Candidates from a set of 11 crystals that contain indium are calculated one at a time with PBEsol in VASP, until one shows a maximum zone-centre phonon frequency without LO shift of 612 cm⁻¹ within 20 cm⁻¹.

Earlier calculations provide the mean nearest-neighbour distance for every candidate, as the following table shows.

```
candidate	structure	mean nearest-neighbour distance (Å)
AlInO3	R-3c	1.943
In2Ir	I4/mcm	2.776
InSn	CsCl type	3.237
GaInAu2S4	I-42m	2.372
GaInCu2O4	R-3m	1.899
In2Ni6C	Fm-3m	2.062
In2CdSe4	P-42m	2.613
In2Te5	I4/m	2.856
Y2ScInN4	P4mm	2.277
LuInO3	R-3c	2.067
In3AuP2Te2	P-4m2	2.616
```

In earlier results for crystals that contain indium, the maximum zone-centre phonon frequency without LO shift is mostly lower where the mean nearest-neighbour distance is larger. This guides which candidate we examine next. The first candidate, GaInAu2S4, gives 326 cm⁻¹. Since the result is too low, the next candidate has a smaller mean nearest-neighbour distance. For GaInCu2O4 (1.899 Å), we obtain 724 cm⁻¹. The straight line through the last two results meets the target at a mean nearest-neighbour distance of about 2.032 Å, so In2Ni6C, with 2.062 Å, comes next. It gives 638 cm⁻¹. A linear estimate from the last two points suggests a mean nearest-neighbour distance near 2.111 Å. The closest remaining candidate is LuInO3, at 2.067 Å, giving 599 cm⁻¹. This crystal therefore matches the target of 612 cm⁻¹, and the search stops after four runs.